Calculations with r2SCAN in the unnamed plane-wave code locate the thickness of a film with (001) faces at which the electron affinity of MgSiO3 (C2/m) comes to 3.06 eV, accepting a deviation of 0.01 eV. We compute this quantity only at 5.6, 11.1, 16.7 and 22.2 Å.

At 11.1 Å, the calculation yields 2.93 eV.

A second run at 16.7 Å gives 2.81 eV. It is needed because the first value is too low and one run does not show which way to move.

Going to the other side, to 5.6 Å, gives 3.06 eV, as the previous step moved the wrong way.

The result meets the tolerance, and no further runs are needed.